Si6Ge (R3m) and biaxial strain in the (0001) plane: a step-by-step search for a wanted density

Suppose we want the density of Si6Ge (R3m) to be 2.777 g/cm³, within 0.008 g/cm³. At which biaxial strain in the (0001) plane does this happen? We find out through calculations with MACE-MPA-0, run in MACE. Only -1, 0, +1 and +2 % are available as settings for the runs, and any answer must be chosen from among them.

We begin with a first run at 0 %, which gives 2.750 g/cm³. With a value that is too low, we can use what physics tells us to pick the next setting. In this case stretching a crystal usually lowers its density, which points toward -1 %, and that setting gives 2.792 g/cm³. The search stops at this point because the target 2.777 g/cm³ falls between the results of the neighbouring settings -1 % and 0 %, and both lie outside the tolerance. The closer one is -1 %, giving 2.792 g/cm³. Interpolating along a straight line between the two results places the target at about -0.6 %.